# Search over pressure for a target lattice parameter c in SnPbSb2 (R3m)

At which pressure does the lattice parameter c of SnPbSb2 (R3m) come to 28.552 Å, within 0.100 Å? The question was answered with PET-MAD-S 1.6+D3(BJ) calculations carried out in UPET 0.3.1. Runs are available at 0, 1, 2 and 3 GPa and at no other settings, which means the setting in question can only be one of these.

The first run, at 0 GPa, gives 28.826 Å.

It is known that pressure usually shortens the lattice parameters. With the current value too high, this pointed the search toward 2 GPa, and the run there gave 27.937 Å.

Drawing a straight line through the two most recent points puts the target at roughly 0.6 GPa, and the run at 1 GPa, the nearest available setting, yields 28.231 Å.

Although 28.552 Å falls between the results of the adjacent settings 0 GPa and 1 GPa, neither lies within the tolerance, so the search ends without a match. The best available setting is 0 GPa, giving 28.826 Å, and interpolating linearly between the two results gives about 0.5 GPa.